**Searching crystals that contain caesium for a target maximum zone-centre phonon frequency without LO shift**

Among 14 crystals that contain caesium, we look for one with a maximum zone-centre phonon frequency without LO shift of 482.07 cm⁻¹, within 30.00 cm⁻¹. Each candidate is calculated in turn with PBEsol in GPAW.

Below, the mean atomic mass is listed for each candidate. These values are already known.

| candidate | structure | mean atomic mass (u) |
|---|---|---|
| CsHgCl3 | cubic perovskite | 87.97 |
| CsFe2SiAs | I4mm | 69.52 |
| CsKMnH6 | F-43m | 25.89 |
| CsHfTlF6 | P3m1 | 69.97 |
| Cs2NaF3 | P-3m1 | 57.63 |
| CsLiS | P6_3/mmc | 57.30 |
| CsGeI3 | cubic perovskite | 117.25 |
| Cs2SiF6 | Fm-3m | 45.32 |
| CsRbSnF6 | P3m1 | 50.12 |
| CsZnPS4 | I-4 | 51.07 |
| CsNaH2 | R-3m | 39.48 |
| Cs4SnS4 | P-43m | 86.51 |
| CsRbTlBiCl6 | F-43m | 84.44 |
| Cs2GeSnI6 | P4/m | 121.86 |

Previous work on crystals that contain caesium shows that their mean atomic masses and maximum zone-centre phonon frequencies without LO shift mostly move in opposite directions, which guides the selection.

The calculation for CsNaH2, the first candidate, gives 792.51 cm⁻¹. The result is above the target. We turn to Cs2NaF3, whose mean atomic mass is higher at 57.63 u, and obtain 282.58 cm⁻¹. Based on a straight line through the last two values, the target lies at a mean atomic mass of approximately 50.53 u. The closest candidate not yet calculated is CsRbSnF6, at 50.12 u, and its result is 533.36 cm⁻¹. The last two results, joined by a straight line, reach the target at a mean atomic mass of about 51.66 u. Next comes CsZnPS4, the closest left at 51.07 u, which gives 502.44 cm⁻¹. This crystal is therefore the one sought, and the search ends after four runs.